The goal is the pressure that brings the volume per atom of ZnNiCu2 (P4/mmm) to 11.479 Å³, within 0.040 Å³. We calculate with PBE in GPAW. For this question, the data set offers runs at 0, 4, 8 and 12 GPa and nowhere else.

A first run at 0 GPa returns 12.056 Å³. Because the value is too high and pressure lowers the volume per atom, the search chooses 8 GPa next. That run returns 11.479 Å³. That matches the target of 11.479 Å³ within the tolerance, and the search ends after two runs.